### Screening of crystals that contain barium for a target bulk modulus

This search looked for a crystal among 9 crystals that contain barium with a bulk modulus of 77.2 GPa, within 4.0 GPa. The bulk modulus was computed one candidate at a time, with SevenNet-0 in SevenNet. For each candidate, the volume per atom was known from earlier calculations. The values were as follows.

```
candidate          structure  volume per atom (Å³)
Ba3Hf2TaO9            P4/mmm                 14.62
BaGa5                 P6/mmm                 23.27
BaPdS2                  Imma                 23.20
BaSrHfTiO6              Pmmm                 13.60
Ba8ZrHfO12               R-3                 19.09
BaPbO3      cubic perovskite                 16.56
BaSnSO2               P4/mmm                 18.40
BaNaTa2O6             P4/mmm                 13.42
Ba2GaAuO4             P4/mmm                 17.14
```

Earlier results for crystals that contain barium showed that those with a larger volume per atom mostly had a lower bulk modulus, and this was used to guide the choice of candidates. First, Ba2GaAuO4 was calculated, giving a bulk modulus of 81.5 GPa. The value was too high. The next candidate therefore had a larger volume per atom: BaSnSO2, with 18.40 Å³, which gave 100.6 GPa. For BaSnSO2, the result went the wrong way, against the rule of thumb. The volume per atom was therefore not the whole story, and the search continued. To bring the value down, a candidate with a larger volume per atom was needed. The choice was Ba8ZrHfO12, at 19.09 Å³, and its result was 75.5 GPa. Since this was close enough to 77.2 GPa, this crystal was the one looked for and the search ended after three runs.